Adjusting the biaxial strain in the (001) plane to set the transverse speed of sound of TiSi3C4 (P-4m2)

The question was at which biaxial strain in the (001) plane the transverse speed of sound of TiSi3C4 (P-4m2) would reach 4.76 km/s, within 0.04 km/s. Calculations with PBEsol in Quantum ESPRESSO 7.5 were used to answer it. No settings other than -2, -1, 0, +1 and +2 % could be used for the runs.

At 0 %, the first calculation yielded 5.26 km/s. As the result lay above the target and the direction was not yet known, a second run was made at +2 %. This gave 5.51 km/s. The value had moved away from the target, so the next run went the other way, to −1 %, and gave 5.06 km/s. A straight line through the last two runs reached the target at about −3.0 %. The nearest available setting was −2 %, which gave 4.75 km/s. This result met the target of 4.76 km/s within the tolerance, which ended the search after four runs.